Searching indium-doped crystals for a target maximum gap near the Fermi level

The search asks which of 16 indium-doped crystals has a maximum gap near the Fermi level of 2.328 eV, within 0.100 eV. The maximum gap near the Fermi level is calculated with PBEsol in VASP, one candidate at a time.

The following table lists the candidates together with their change in volume per atom, which earlier calculations had already provided.

| candidate | crystal structure | defect | change in volume (%) |
|---|---|---|---|
| ZnHgS2 | P3m1 | In-doped, cell of 32 atoms | 0.60 |
| Hf3Sn3N8 | R-3m | In-doped, cell of 28 atoms | 0.48 |
| MgCd3Se2S2 | Cmm2 | In-doped, cell of 32 atoms | 1.70 |
| CeZr3O8 | Amm2 | In-doped, cell of 24 atoms | 1.15 |
| Si | diamond | In-doped, cell of 54 atoms | 1.03 |
| Mg2SiSnN4 | I-4 | In-doped, +3% biaxial strain in the (001) plane, cell of 32 atoms | 3.59 |
| Al2AsP | R3m | In-doped, cell of 28 atoms | 1.46 |
| GaN | zinc blende | In-doped, cell of 32 atoms | 1.99 |
| Si3GeO8 | Pmmm | In-doped, cell of 48 atoms | 3.72 |
| Ga3As2P | P6_3mc | In-doped, cell of 36 atoms | 1.27 |
| FeBO3 | R-3c | In-doped, cell of 40 atoms | 2.80 |
| ZrSn3O8 | Immm | In-doped, cell of 24 atoms | 1.40 |
| MgO | wurtzite | In-doped, cell of 36 atoms | 2.80 |
| CaSiO3 | P-1 | In-doped, cell of 30 atoms | 4.97 |
| Si4SnC5 | P3m1 | In-doped, cell of 40 atoms | -0.22 |
| Ga2AsP | P3m1 | In-doped, cell of 36 atoms | 1.28 |

For indium-doped crystals, earlier results show that the change in volume per atom and the maximum gap near the Fermi level mostly rise together, with a larger change in volume per atom usually meaning a larger maximum gap near the Fermi level. This pattern guided which candidates were tried.

For In-doped Hf3Sn3N8, the first crystal tried, the result is 0.219 eV.

The value falls short, so In-doped FeBO3 is calculated next, as its change in volume per atom of 2.80 % is larger. This gives 0.622 eV.

To bring the value up, the search turns to In-doped CaSiO3, which has a larger change in volume per atom of 4.97 %. Its result is 3.871 eV.

From a straight line through the previous two points, the target should correspond to a change in volume per atom of about 3.94 %. The candidate nearest to this is In-doped Si3GeO8, with 3.72 %, which gives 3.482 eV.

Since the value lies above the target, the search moves to a smaller change in volume per atom and takes In-doped Mg2SiSnN4 (3.59 %), which yields 1.719 eV.

The search therefore closed without finding a suitable crystal. Both the rule that guided it and the values obtained so far suggest a change in volume per atom between 3.59 % and 3.72 %, yet none of the candidates still untried lies within those bounds. The value for In-doped Mg2SiSnN4, 1.719 eV, was the closest one reached.